# Picking, from crystals that contain indium, a crystal with a chosen minimum direct gap

Suppose a minimum direct gap of 3.200 eV is required, within 0.100 eV. Which of 12 crystals that contain indium provides it? We calculate candidates one at a time, using the unnamed plane-wave code with HSE06. These values were computed on structures relaxed beforehand with PBEsol. The mean atomic mass of each candidate is already known and listed below.

```
candidate,structure,mean atomic mass (u)
KLaTaInO6,P4mm,56.98
In5Sb2P3,I-4m2,91.05
NaInSe2,R-3m,73.94
YAl2InN4,P-42m,39.21
ScAl2InN4,P-42m,33.72
Al2In4AsP5,Pmm2,61.92
AlGaInAs3,Imm2,72.72
Ca2In2O5,Ima2,43.31
MnIn2O4,spinel,49.80
ScIn2Cu3O6,C2/m,46.77
In2Pb3O5F2,I4/mmm,80.77
ScGa2In3N6,Cm,51.08
```

Here we rely on earlier results for crystals that contain indium, in which a higher mean atomic mass mostly goes together with a smaller minimum direct gap.

Starting with Ca2In2O5, the calculation gives a minimum direct gap of 2.385 eV. To bring the value up, the next candidate has a lower mean atomic mass: ScAl2InN4 (33.72 u). It returns 3.789 eV. A straight line through the last two results puts the target at a mean atomic mass of about 37.74 u. Of the remaining candidates, YAl2InN4 (39.21 u) comes nearest and gives 3.150 eV. Since this crystal meets the target, the search is complete after three runs.